Sought: a crystal among 11 crystals that contain indium whose shear modulus is 10.2 GPa, within 2.0 GPa. The shear modulus is obtained with MACE-MPA-0 in MACE 0.3.16, for one candidate at a time. Earlier calculations provide the formation energy of every candidate. The values are shown below.

| candidate | structure | formation energy (eV/atom) |
|---|---|---|
| GaIn2As2P | I-4m2 | -0.2665 |
| ScIn5N6 | Pmm2 | -0.2234 |
| La2ScInO6 | R3 | -3.1569 |
| AlIn4AsP4 | Imm2 | -0.2918 |
| Y3InO | Pm-3m | -1.4977 |
| In3Ru2Pb | Pmna | 0.0551 |
| Sc2InPd | F-43m | -0.4822 |
| In6Sb5N | P31m | -0.0389 |
| Al3Ga4InO12 | P-3m1 | -2.2660 |
| InCuAu2Sn4 | P2/m | -0.0683 |
| In2SeS | Pmn2_1 | -0.4885 |

The choice was guided by earlier results for crystals that contain indium, in which the shear modulus is mostly lower where the formation energy is higher. La2ScInO6 is calculated first. A shear modulus of 54.3 GPa is obtained. Since the value is too high, a candidate with a higher formation energy is chosen. In2SeS (-0.4885 eV/atom) gives 11.3 GPa. The target 10.2 GPa is thereby met, so this crystal was taken as the one looked for.